**Finding the number of layers that gives SnO (Pnma) a chosen electron affinity**

Which number of layers gives SnO (Pnma) an electron affinity of 3.375 eV, within 0.020 eV? To find out, we calculate the electron affinity with rVV10 in the unnamed plane-wave code at several settings. We can carry out runs at 1, 2, 3 and 4 layers and at no other settings.

Our first calculation is made at 2 layers. It gives 3.217 eV. The value is too low, but from one run we cannot tell the direction. So we try 1 layer, which gives 3.035 eV. The result moved the wrong way, so the next run is at 3 layers, in the opposite direction. It gives 3.323 eV. The result has moved towards the target without reaching it, so we go further, to 4 layers, and find 3.378 eV. This result lies within the tolerance, which completes the search.